**Adjusting strain along [100] under uniaxial stress to reach a target volume per atom in InBi (Immm)**

Calculations at the MACE-MPA-0 level in MACE are used here to find at which strain along [100] under uniaxial stress the volume per atom of InBi (Immm) equals 30.632 Å³, within 0.009 Å³. For now, the runs are limited to the settings -1, -0.5, 0, +0.5 and +1 %.

A first run at +0.5 % comes out at 30.657 Å³.

Our value at this stage is too high, and stretching a crystal usually gives it more volume. The next setting is therefore 0 %, with a result of 30.610 Å³.

At this point the search stops with no setting inside the tolerance. For the neighbours 0 % and +0.5 % the results enclose 30.632 Å³, and the nearer one is 0 %, with 30.610 Å³. Drawing a straight line between the two results gives about +0.23 % for the target.